Looking through crystals that contain bromine for a set density

Which of 14 crystals that contain bromine has a density of 5.800 g/cm³, within 0.090 g/cm³? The density is calculated with rev-vdW-DF2 in VASP 6.6.1, one candidate at a time. For every candidate, the mean atomic mass is already known:

```
candidate	structure	mean atomic mass (u)
Cr2SbIBr2	Pmm2	85.41
TiMnIr2Br12	C2	90.38
SrBr2	rutile	82.48
Ga2PBr	R3m	62.58
Cu2ReBr6	R-3	88.08
BiBr3	C2/m	112.17
FeCoPBr	Pmm2	56.41
CoBr2Cl	Cmcm	63.55
Pd2PBr	P-6m2	80.93
BeBrCl	Ima2	41.46
In2BrCl	Amm2	86.25
Ga2PBr	P-6m2	62.58
CoNiBr4	C2/m	72.87
In2BiBr	P-6m2	129.63
```

For crystals that contain bromine, the mean atomic mass and the density tend to rise together. Earlier results show that a higher mean atomic mass mostly means a higher density. The search follows that hint.

We start with CoBr2Cl. The calculation gives 4.417 g/cm³.

This is below the target. A candidate with a higher mean atomic mass should help, and TiMnIr2Br12 has one, at 90.38 u. Its result is 5.528 g/cm³.

The result falls short. We turn to a crystal with a higher mean atomic mass: BiBr3, at 112.17 u. Its result is 5.238 g/cm³.

The guide misleads here. The result for BiBr3 moved away from the target, showing that the mean atomic mass is not everything. We keep going. Since the value lies below the target, the search picks In2BiBr, whose mean atomic mass of 129.63 u is higher. It gives 5.743 g/cm³.

This crystal matches 5.800 g/cm³ closely enough. The search is over.